## Screening crystals that contain lead by effective electron mass

Among 11 crystals that contain lead, the aim was to find one whose effective electron mass is 0.4 mₑ, give or take 0.1 mₑ. Each candidate was calculated in turn with r2SCAN, using VASP. Earlier calculations already give us the band gap for every candidate, listed here:

```
candidate,band gap (eV)
Cs2Pb2I5Br (I4/mmm),1.733
TiPbBi2O6 (Pmm2),1.791
Mg2PbS3O12 (P6_3/m),4.835
MgHg2PbTe4 (R3m),0.468
Ca2PbO4 (Pbam),1.905
CdPbTe2 (I4/mcm),0.467
LaTiAlPbO6 (F-43m),2.930
ZrSn2Pb3O9 (Pmm2),2.497
MgPb2TeSe2 (P-3m1),0.741
CaZr2PbO6 (P4/mmm),3.352
Sr2SnPbO6 (Fm-3m),0.468
```

Earlier results for crystals that contain lead show that those with a larger band gap mostly have a larger effective electron mass, and I used that to guide the choice.

For MgPb2TeSe2, the first candidate, the effective electron mass came out as 0.2 mₑ.

The value falls short, which calls for a larger band gap. Cs2Pb2I5Br, with 1.733 eV, gave 0.2 mₑ.

Since the result is below the target, I picked ZrSn2Pb3O9, whose band gap is larger, at 2.497 eV. It came out at 0.4 mₑ.

So this is the crystal in question, and the search ended after three runs.